This entry searches 13 films that contain oxygen for an electron affinity of 4.078 eV. A deviation of 0.100 eV is accepted. Each candidate is calculated in turn with LDA in SIESTA 5.4.2. The structures used here come from an earlier relaxation with PBE. The table below lists one value per candidate. That value is the band gap, taken from earlier calculations.

| candidate | crystal structure | film | band gap (eV) |
|---|---|---|---|
| NbNO(001) | P2_1/c | 10.3 Å | 1.530 |
| Mg7Zn2O9(110) | – | 14 Å, Zn at the surface | 1.192 |
| ZrSO(001) | P2_13 | 8.6 Å | 1.910 |
| SnSiO4(100) | P-42_1m | 6.8 Å | 1.745 |
| HfCdO3(001) | C2/m | 21.2 Å | 2.384 |
| Si2N2O(010) | Cmc2_1 | 8.3 Å | 2.833 |
| SrMoO4(001) | I4_1/a | 9.1 Å | 3.518 |
| CaSnO3(001) | Pnma | 11.2 Å | 1.229 |
| InGaZnO4(11-20) | R3m | 6.7 Å | 1.525 |
| Al2O3(0001) | R-3c | 6.6 Å | 4.994 |
| CaZrO3(100) | Pnma | 11.6 Å | 3.847 |
| HfGeO4(001) | I4_1/a | 5.3 Å | 3.109 |
| SiO2(0001) | P3_221 | 7.4 Å | 3.576 |

This search draws on earlier results for films that contain oxygen. In those, the electron affinity was mostly smaller when the band gap was larger. The next candidate is chosen accordingly. Candidate one is InGaZnO4(11-20). The calculated value is 5.167 eV. This is above the target. The next candidate should have a larger band gap. The choice is Si2N2O(010) (2.833 eV), which gives 3.993 eV. This result meets the target of 4.078 eV. The search ends with this crystal.